**Search among films with (11-20) faces that contain sulfur for a set minimum direct gap**

Task: find which of 17 films with (11-20) faces that contain sulfur has a minimum direct gap of 2.680 eV, within 0.060 eV. The minimum direct gap is calculated for one candidate at a time, with PBE in the unnamed plane-wave code. Earlier calculations give the mean nearest-neighbour distance of each candidate:

| candidate | crystal structure | film | mean nearest-neighbour distance (Å) |
|---|---|---|---|
| Hg5Te2S3(11-20) | R3m | 8.8 Å | 2.557 |
| NaBiS2(11-20) | R-3m | 16.3 Å | 2.706 |
| CdHgSeS(11-20) | P3m1 | 8.6 Å | 2.558 |
| Zn2SeS(11-20) | – | 8 Å, S at the surface | 2.332 |
| Pb4SeS3(11-20) | R-3m | 8.6 Å | 2.774 |
| Zn2Hg2TeSe2S(11-20) | R3m | 6.4 Å | 2.477 |
| Cd3Hg2SeS4(11-20) | R3m | 8.5 Å | 2.519 |
| Cd4SeS3(11-20) | P3m1 | 10.6 Å | 2.536 |
| Cd5SeS4(11-20) | R3m | 6.3 Å | 2.520 |
| Zn3CdS4(11-20) | P3m1 | 7.8 Å | 2.323 |
| ZnS(11-20) | wurtzite | 7.7 Å | 2.290 |
| Zn3CdSe2S2(11-20) | P3m1 | 6.0 Å | 2.382 |
| CdHgS2(11-20) | R3m | 6.3 Å | 2.504 |
| LiCuS(11-20) | P6_3/mmc | 7.8 Å | 2.298 |
| CdS(11-20) | wurtzite | 12.6 Å | 2.518 |
| RbLuSO(11-20) | R3m | 3.7 Å | 2.376 |
| Be3CdTe2S2(11-20) | R3m | 3.9 Å | 2.200 |

Earlier results on films with (11-20) faces that contain sulfur are used here. In that group, the minimum direct gap is mostly smaller where the mean nearest-neighbour distance is larger.

We start with Cd3Hg2SeS4(11-20). Result: 1.161 eV. The result is below target. We move to a smaller mean nearest-neighbour distance and pick Be3CdTe2S2(11-20) (2.200 Å). Result: 2.645 eV. That matches the target of 2.680 eV. This is the crystal sought.